The goal is a transverse strain of 0.7 % for YGaIn2N4 (Pm), give or take 0.1 %. The question is what strain along [001] under uniaxial stress gets there. We use PBEsol calculations in VASP to find out. Runs were possible at a fixed set of settings only. These were -2, -1, +1 and +2 %.

A first calculation at +2 % gives −0.8 %.
The current value is too low. Here the physics helps, since a crystal that is stretched in one direction usually shrinks across it. The next setting is therefore +1 %. It gives −0.4 %.
A straight line through the last two runs hits the target at about −1.8 %. The nearest available setting is −2 %. It gives 0.8 %.
The target is reached, and the search ends after three runs.